At what biaxial strain in the (001) plane does NaCl (rock salt) reach a minimum direct gap of 5.002 eV, within 0.009 eV? Calculations with PBEsol in GPAW can answer that, as follows. Of all the settings one might want, only -1.5, -0.75, 0, +0.75 and +1.5 % can actually be computed.

The first run, at 0 %, gives 5.046 eV. This is too high. One run does not show which direction to move in, so the second run is at +0.75 %, giving 4.998 eV. At +0.75 % the result, 4.998 eV, is close enough to 5.002 eV, so the search ends after two runs. Between the runs, an interpolation gives about +0.688 % as the setting for exactly 5.002 eV.